The aim is to find the biaxial strain in the (0001) plane at which SrLiSn (P6_3/mmc) attains a mean nearest-neighbour distance of 3.110 Å, to within 0.002 Å. Calculations with PBEsol in VASP provide the answer. We restrict the runs to 0, +0.5, +1 and +1.5 %, and no intermediate settings are computed.

Starting at 0 %, we find 3.085 Å.

The search now has a value that is too low. Because stretching a crystal usually moves its atoms apart, it turns to +0.5 %, and this run produces 3.098 Å.

A linear estimate places the target at about +0.96 %. Taking the nearest available setting, +1 %, we obtain 3.111 Å.

With this result inside the tolerance, the search concludes.